The question is which strain along [100] under uniaxial stress gives LiScAs2O7 (C2) a volume per atom of 12.59 Å³, allowing a deviation of 0.02 Å³. I answer it with VASP 6.6.1, at the PBEsol level. For this question I am restricted to runs at -2.4, -1.2, 0, +1.2 and +2.4 %.

Beginning with +2.4 %, I get 12.66 Å³. Because stretching a crystal usually gives it more volume, a value that is too high tells me which side to search. I choose 0 % and obtain 12.51 Å³. The linear estimate through the last two points is +1.3 %. Taking the nearest available setting, +1.2 %, I obtain 12.59 Å³. The result falls inside the tolerance, and I stop the search at this point.